Take SiGe (P3m1). Which strain along [0001] under uniaxial stress gives it a mean nearest-neighbour distance of 2.3774 Å, to within 0.0010 Å? We'll find out by running PET-OMAD-S in UPET. The choices are -2, -1, 0, +1 and +2 %. Those are the only settings we can run.

The first run is at 0 %, and it gives 2.3839 Å. Our value is too high. Because stretching a crystal usually moves its atoms apart, the next step is -2 %. It gives 2.3695 Å. Put a straight line through those two points. The target sits at roughly -0.9 %. We run -1 %, the nearest setting, and get 2.3769 Å. That is within the tolerance. We stop here.